The task is to find the number of layers at which the minimum direct gap of PtS2 (CdI2 type) reaches 1.93 eV, within 0.05 eV. PBE+D3(BJ) calculations in GPAW provide the answer. The available runs cover 1, 2, 3 and 5 layers and no settings in between.

Starting at 3 layers, the result is 1.09 eV.

That is too low, and one run does not show which way to go, so the second run uses 5 layers. It gives 0.89 eV.

The change goes the wrong way. The next run, at 1 layer on the other side, gives 1.91 eV.

That meets the target of 1.93 eV within the tolerance, and the search stops.